Screening crystals that contain magnesium for a given longitudinal speed of sound

The goal is a crystal with a longitudinal speed of sound of 7.023 km/s. A deviation of up to 0.200 km/s is accepted. There are 12 crystals that contain magnesium to choose from. We calculate them one by one with SevenNet-0 in SevenNet.

The following table lists the volume per atom of the candidates. All values come from earlier calculations.

```
candidate   structure  volume per atom (Å³)
Ca2MgSO6        Fm-3m                 10.42
Sr2MgSb2       Cmc2_1                 34.66
Mg2Sb2O7         C2/m                 14.27
Mg2Cu3O5         Imm2                 11.04
Mg2TaN3          C2/m                 10.73
MgTiO3           R-3c                 10.52
MgCdPt4           P-6                 16.47
MgWO4            Cmcm                 14.01
Mg2GaAgS4       I-42m                 22.70
MgZnSiGeO6         R3                  9.72
Mg4HfTiO8      P222_1                 11.52
MgSiAs2         I-42d                 24.13
```

For crystals that contain magnesium, a larger volume per atom mostly goes with a lower longitudinal speed of sound. The search uses this trend to pick candidates.

First comes Sr2MgSb2. Its result is 3.318 km/s.

Since the result is too low, MgCdPt4 comes next. Its volume per atom of 16.47 Å³ is smaller. The calculation gives 3.573 km/s.

The result is too low. We turn to a smaller volume per atom and choose Ca2MgSO6 (10.42 Å³). It yields 8.360 km/s.

The last two results suggest, on a straight line, a volume per atom of about 12.11 Å³. So Mg4HfTiO8 comes next, with 11.52 Å³. It gives 6.945 km/s.

This crystal meets the target of 7.023 km/s. No more candidates need testing.